## Adjustment of strain along [010] under uniaxial stress to reach the required energy above the undeformed crystal of Na2PHO4 (P2_1)

Target: an energy above the undeformed crystal of 0.12 meV/atom for Na2PHO4 (P2_1), tolerance 0.04 meV/atom. Variable: strain along [010] under uniaxial stress. Calculations: r2SCAN in GPAW 26.7.0. Calculations can be carried out for -1, -0.5, +0.5 and +1 % only, and at no other setting.

Starting at -1 %, the calculation gives 0.51 meV/atom. Result of the first run, made at an extreme setting: too high. This leaves settings on one side only. +0.5 % is run next and gives -0.34 meV/atom. Since the target falls between the values at -1 % and +0.5 %, -0.5 % is chosen next. Result: 0.12 meV/atom. This is within tolerance of the target, and the search ends.